**Search over biaxial strain in the (0001) plane for the density of WSeS (P-6m2)**

WSeS (P-6m2), density. Want 9.084 g/cm³, within 0.020 g/cm³. Will scan biaxial strain in the (0001) plane. PBE+D3(BJ) calculations in VASP 6.6.1. Settings are limited to -3, -2, -1 and 0 %. Other values cannot be run.

First run at 0 %: 8.780 g/cm³.
So far the value is too low. We know that stretching a crystal usually lowers its density. That points to -1 %, which gives 8.921 g/cm³.
A line through the last two points hits the target near -2.2 %. Closest option is -2 %. Got 9.073 g/cm³.
Close enough to 9.084 g/cm³. Search done after three runs.